Finding the biaxial strain in its plane that gives La2GeBr2 (single layer) a target band gap

Goal: a band gap of 0.94 eV for La2GeBr2 (single layer), within 0.01 eV, by varying the biaxial strain in its plane. All runs use HSE06@PBE in GPAW. Structure relaxation was done separately, with r2SCAN. Calculations can be run at 0, +0.8, +1.6 and +2.4 % and at no other settings.

The search starts at 0 % with a result of 0.78 eV. The value from the first run, made at an end of the range, is too low. The settings left all lie on one side. The next run uses +0.8 % and yields 0.84 eV.

From a straight line through the last two results, the target lies near +2.13 %. At +2.4 %, the closest available setting, the result is 0.96 eV. The target lies between the results at +0.8 % and +2.4 %, so the next run is at +1.6 %, between them. It gives 0.90 eV. The results for +1.6 % and +2.4 % bracket 0.94 eV, and no setting lies between them. Both miss the tolerance. +2.4 % is the closer, at 0.96 eV. A straight line through the two results crosses the target at about +2.13 %.